Screening crystals of space group P6/mmm for a chosen density

Among 11 crystals of space group P6/mmm, I want the one whose density comes to 1.8 g/cm³ within 0.4 g/cm³. The density is calculated with r2SCAN in the unnamed code, candidate by candidate.

The mean atomic mass of each candidate, known before the search:

```
candidate,mean atomic mass (u)
Sc,45
BaAu2H2,107
Cd2S,86
YbB2,65
Cs,133
Ca2F,33
Co,59
Ru,101
TaN,97
TlBi2,207
K,39
```

For crystals of space group P6/mmm, earlier results suggest that the density is mostly higher where the mean atomic mass is higher. I pick candidates on that basis. I start with Ru: 12.1 g/cm³. Above target, so I go to Ca2F, with a lower mean atomic mass of 33 u, and get 1.6 g/cm³. This is the crystal I was looking for, and the search ends after two runs.